AlMo4S8 (F-43m) and share of Mo replaced by W: a step-by-step search for a wanted longitudinal speed of sound

Our question is at what share of Mo replaced by W the longitudinal speed of sound of AlMo4S8 (F-43m) reaches 4.40 km/s, allowing a tolerance of 0.01 km/s. To answer it, we run calculations with SevenNet-l3i5 in SevenNet. Only 25, 50, 75 and 100 % are available as settings for the runs, and any answer must be chosen from among them.

The first run is made at 100 % and gives a value of 4.29 km/s. Since the first run sat at the edge of the available settings and its value was too low, all remaining candidates lie on one side. Of these, 50 % comes next, and it gives 4.49 km/s.

Using a straight line through the last two points, we estimate that the target lies at about 72 %. The run at 75 %, the nearest available setting, yields 4.40 km/s. This is close enough to 4.40 km/s to count as a match, so no further runs are needed. In total we made three runs.